The biaxial strain in the (0001) plane at which Ga3InO6 (R3) reaches a target minimum direct gap

This entry records a search for the biaxial strain in the (0001) plane that brings the minimum direct gap of Ga3InO6 (R3) to 4.78 eV, with a tolerance of 0.01 eV. Each run uses PBE0@PBE in GPAW 26.7.0. The geometries come from an earlier relaxation with PBEsol. Results can only be obtained for -2.4, -1.6, -0.8 and 0 %.

At 0 %, the first calculation gives 4.62 eV. A value below the target from the first run, taken at an end of the range, leaves only one direction open. Next in that direction is -0.8 %, with a result of 4.71 eV. The last two runs, joined by a straight line, reach the target at approximately -1.42 %. The next run is therefore at -1.6 %, which gives 4.78 eV. This meets the target within the tolerance, so the search is complete after three runs.